# Selection of crystals that contain lead by width of the top valence band

Among 10 crystals that contain lead, one is sought whose width of the top valence band equals 1.28 eV, to within 0.07 eV. Candidates are calculated one after another with r2SCAN, using the unnamed plane-wave code. The mean atomic mass of each candidate is already known and is listed in the following table.

| candidate | structure | mean atomic mass (u) |
|---|---|---|
| PbSe | rock salt | 143 |
| PbS | P6_3/mmc | 120 |
| PbTiO3 | cubic perovskite | 61 |
| CsPbI3 | cubic perovskite | 144 |
| CsPbCl3 | Amm2 | 89 |
| PbS | rock salt | 120 |
| CsPbCl3 | cubic perovskite | 89 |
| CsPbBr3 | cubic perovskite | 116 |
| PbTiO3 | P4mm | 61 |
| PbTe | rock salt | 167 |

Among crystals that contain lead, previous calculations indicate that a higher mean atomic mass generally accompanies a larger width of the top valence band. The search is directed accordingly.

The search begins with CsPbCl3 (cubic perovskite), for which the calculation gives 2.46 eV. Because this value is above the target, the next calculation concerns PbTiO3 (cubic perovskite), whose mean atomic mass is lower, at 61 u. It returns 1.31 eV. With this value the search is complete, as this crystal meets the requirement.